This search runs through 16 films that contain silicon, one calculation at a time, until one has an electron affinity of 4.03 eV, within 0.07 eV. All calculations use r2SCAN in VASP 6.6.1. The atomic positions and cell shapes come from an earlier relaxation with PBEsol, a different method from the one used for the values themselves. Here is the band gap for each candidate, as found in earlier calculations.

```
candidate           crystal structure                               film  band gap (eV)
SiTe2(110)                      I-42d                             20.0 Å          1.131
Si2N2O(010)                    Cmc2_1                              5.5 Å          3.125
SiGe4Sn(11-20)                   P3m1                    6.1 Å, H-capped          1.532
SiGe(001)                        C2/m                    6.7 Å, H-capped          1.720
Zr3Si3Br2N6F4(010)                  –             7 Å, Br at the surface          3.184
TaSiC2(11-20)                     R3m                              6.4 Å          0.308
ZnSiO3(100)                      C2/m                             17.6 Å          1.991
SnGeSiC(11-20)                   P3m1                              3.7 Å          0.894
Si2Ge3C(010)                       Cm                              3.6 Å          0.902
SiGe2(11-20)                     P3m1                    5.9 Å, H-capped          1.764
Si3Sn2C(100)                     Imm2                             11.2 Å          0.208
Mg2HgSi3N6(110)                     –            10 Å, Hg at the surface          2.488
SiGe2Br(001)                        –  10 Å, H-capped, Br at the surface          1.002
HfSiO4(110)                  I4_1/amd                              9.3 Å          5.080
SiGe7(001)                       C2/m                    8.0 Å, H-capped          1.427
Si3Ge2(001)                      C2/m                    5.3 Å, H-capped          2.466
```

Among films that contain silicon, a larger band gap has mostly gone together with a smaller electron affinity in earlier results, and the search makes use of this.

The calculation for Si3Sn2C(100), the first candidate, gives 4.60 eV.

The last result lies above the target, which calls for a larger band gap. The candidate SiGe7(001), at 1.427 eV, yields 3.22 eV.

Joining the last two results with a straight line points to a band gap near 0.711 eV. The closest remaining candidate is SnGeSiC(11-20), at 0.894 eV, which yields 4.06 eV.

The search stops at SnGeSiC(11-20), whose result of 4.06 eV meets the target, after three runs.